# Finding the biaxial strain in the (0001) plane that gives SnSb2Te4 (R-3m) the wanted volume per atom

Task: find the biaxial strain in the (0001) plane at which the volume per atom of SnSb2Te4 (R-3m) reaches 32.7 Å³, within 0.1 Å³. Calculations use r2SCAN+rVV10 in VASP 6.6.1. Runs are possible at -2.4, -1.2, 0, +1.2 and +2.4 % only.

Start at +2.4 %. Result: 33.4 Å³.

It is known that stretching a crystal usually gives it more volume. The value is too high, so 0 % is the next setting. It gives 32.7 Å³.

That meets the target. 0 % gives 32.7 Å³. The search took two runs.